### A screen of films with (100) faces by work function

Among 14 films with (100) faces, the search looks for one with a work function of 4.760 eV (within 0.040 eV). Each candidate is calculated separately with PBEsol in GPAW 26.7.0. For each candidate, the mean nearest-neighbour distance is already known from previous calculations. These values are listed below.

| candidate | crystal structure | film | mean nearest-neighbour distance (Å) |
|---|---|---|---|
| In2WMoAs2(100) | C2/m | 9.3 Å | 2.6602 |
| ZrTiSi2(100) | Pmn2_1 | 7.4 Å | 2.4906 |
| LaRhSi3(100) | I4mm | 4.2 Å | 2.5299 |
| NaAlSi(100) | P4/nmm | 6.2 Å | 2.7058 |
| NiAg2Sn(100) | P4/nmm | 8.3 Å | 2.6314 |
| ScBSe3(100) | I-4m2 | 5.4 Å | 2.2259 |
| BiAs(100) | C2/m | 7.2 Å | 2.7015 |
| LaCu2Si2(100) | I4/mmm | 4.1 Å | 2.4728 |
| In4Au(100) | C2/m | 12.1 Å | 2.8817 |
| CuSnO2(100) | P4/nmm | 5.7 Å | 2.0242 |
| V2SeS(100) | Pmmn | 4.8 Å | 2.2807 |
| NiPdGe2(100) | Pmn2_1 | 5.3 Å | 2.3549 |
| Si3Ge2C(100) | I-4m2 | 9.1 Å | 2.1456 |
| NbWGe4(100) | C2/m | 12.5 Å | 2.6783 |

Within films with (100) faces, previous results show an opposite trend between the two properties: as the mean nearest-neighbour distance increases, the work function mostly decreases. The next candidate is chosen with this in mind.

The search begins with V2SeS(100), which gives 4.258 eV. To bring the result up, the search picks a crystal with a smaller mean nearest-neighbour distance: Si3Ge2C(100) (2.1456 Å). It gives 4.750 eV. This crystal meets the target of 4.760 eV, which ends the search.